### Finding the share of N replaced by P that gives AlBN2 (P-4m2) a set lattice parameter a

We look for the share of N replaced by P that brings the lattice parameter a of AlBN2 (P-4m2) to 3.31 Å, to within 0.03 Å, with PBEsol calculations run in VASP. Calculations are limited to the settings 0, 25, 50, 75 and 100 %.

A first calculation at 0 % yields 2.80 Å. With the starting setting at one end of the range giving too low a value, all remaining candidates lie on one side. Running 25 % gives 2.99 Å. A linear estimate based on the last two runs gives about 67 %. The closest setting available is 75 %, with 3.31 Å. That meets the target 3.31 Å within the tolerance. Search complete after three runs.